The aim is to find the isotropic strain that brings the energy above the undeformed crystal of Cu2ZnSnS4 (I-4) to 43 meV/atom, to within 2 meV/atom. Each run is a calculation with PBEsol in the unnamed plane-wave code. Calculations are available only at -3, -2.25, -1.5 and −0.75 %.

A first run at −2.25 % yields 24 meV/atom. The value found up to this point is too low. The energy rises as the crystal is deformed further, so the search moves to −3 %, where the result is 44 meV/atom. The target is reached within the tolerance, and the search finishes here.